Here's the question. At what biaxial strain in the (001) plane does the band gap of Si5SnC6 (Cm) reach 2.108 eV, within 0.010 eV? We answer it with r2SCAN calculations in VASP. We can't pick any setting we like. We can run at -3.6, -2.4, -1.2 and 0 %, and only there.

At 0 %, the result is 2.384 eV. That's our starting point. The first run used the extreme setting. Its value came out too high. That leaves one direction. We try -1.2 % and get 2.298 eV. A linear estimate from the last two runs says about -3.9 %. Closest available is -3.6 %. It gives 2.105 eV. That is within the tolerance. We stop here.